Matching a target ionisation energy within a set of films with (110) faces

We have 10 films with (110) faces and want the one with an ionisation energy of 6.3 eV, allowing 0.1 eV. The ionisation energy is calculated with SCAN in GPAW for one candidate at a time. Before these calculations, all structures were relaxed with PBEsol.

The following table shows the band gap for all candidates, known from earlier calculations.

| candidate | crystal structure | film | band gap (eV) |
|---|---|---|---|
| GaSb(110) | zinc blende | 13.0 Å | 0.48 |
| GaAs(110) | zinc blende | 4.0 Å | 1.76 |
| SnSe(110) | rock salt | 8.4 Å | 0.84 |
| Ga2SbP(110) | – | 8 Å, Sb at the surface | 0.23 |
| GaP(110) | zinc blende | 5.8 Å | 0.59 |
| Ga2InN3(110) | Cmc2_1 | 9.9 Å | 1.39 |
| GaCuSe2(110) | I-42d | 11.9 Å | 1.17 |
| GaAgSe2(110) | I-42d | 8.4 Å | 1.74 |
| Ge(110) | diamond | 6.0 Å, H-capped | 1.39 |
| AlP(110) | zinc blende | 3.9 Å | 2.60 |

Among films with (110) faces, earlier results show the ionisation energy mostly rising with the band gap: a larger band gap usually means a higher ionisation energy. This guides the search.

Our first run is for Ge(110), which gives 4.8 eV.

The result is below the target. We therefore pick a crystal with a larger band gap, GaAs(110) (1.76 eV), and get 5.4 eV.

We need a higher result, which points to a larger band gap. AlP(110), with 2.60 eV, gives 6.3 eV.

We are within the tolerance now, so the search stops here with this crystal after three runs.